Which pressure brings SnS2 (CdI2 type) to the set band gap

For SnS2 (CdI2 type), the pressure is varied until the band gap is 1.12 eV within 0.01 eV. Each run is a PBE+D3(BJ) calculation in Quantum ESPRESSO. Runs are possible only at 0, 0.5, 1 and 1.5 GPa.

A first calculation at 1 GPa yields 1.06 eV. The value is below the target. A single run says nothing about direction, so 0.5 GPa is tried as well and gives 1.12 eV. This is within the tolerance, so the search ends.